Aim of this series: the pressure giving NiAgAsBr (R3m) a mean nearest-neighbour distance of 2.479 Å within 0.003 Å, found from runs with PBE in GPAW. The runs were limited to 0, 1.5, 3, 4.5 and 6 GPa. No other settings were possible.

Started at 0 GPa. Result: 2.530 Å. So far the result was too high. It is known that pressure usually brings the atoms closer together. On that basis 3 GPa was chosen next. It gave 2.492 Å. Fitting a straight line to the last two runs gave about 4.0 GPa. The closest setting on hand, 4.5 GPa, was run next and gave 2.477 Å. That met the target within the tolerance. The search was closed after three runs.

The full list of runs, in order of execution, is given below.

| pressure (GPa) | mean nearest-neighbour distance (Å) |
|---|---|
| 0 | 2.530 |
| 3 | 2.492 |
| 4.5 | 2.477 |